**Tuning the in-plane stress of GaInSb2 (P3m1) by biaxial strain in the (0001) plane**

Target: an in-plane stress of -1.2 GPa for GaInSb2 (P3m1), within 0.2 GPa. Parameter: biaxial strain in the (0001) plane. Method: rSCAN in VASP. Calculations are available only at the following settings: -2, -1, +1 and +2 %.

Run 1 at -2 % gives -2.3 GPa.
The current result is too low. Since more stretching needs more tensile stress, the next run uses -1 %, on the side this indicates. It gives -1.1 GPa.
The result is within the tolerance, so no further runs are needed. Total: two runs.
An interpolation between the runs places the exact value of -1.2 GPa near -1.08 %.